**Finding the pressure that gives HfTi3Se8 (C2/m) the wanted lattice parameter c**

Question: which pressure brings the lattice parameter c of HfTi3Se8 (C2/m) to 6.423 Å, within 0.002 Å? We use PET-MAD-S 1.6 calculations in UPET to find out. Only the settings 0, 0.5, 1, 1.5 and 2 GPa can be used for the runs.

We start at 1.5 GPa. The result is 6.405 Å.
With 1 GPa we get 6.415 Å. We chose this setting because the last value was too low and pressure usually shortens the lattice parameters.
We draw a straight line through the last two results. It meets the target at about 0.60 GPa. We run at 0.5 GPa, the closest setting we have, and get 6.423 Å.
We are close enough to 6.423 Å now, so we stop. In total we made three runs.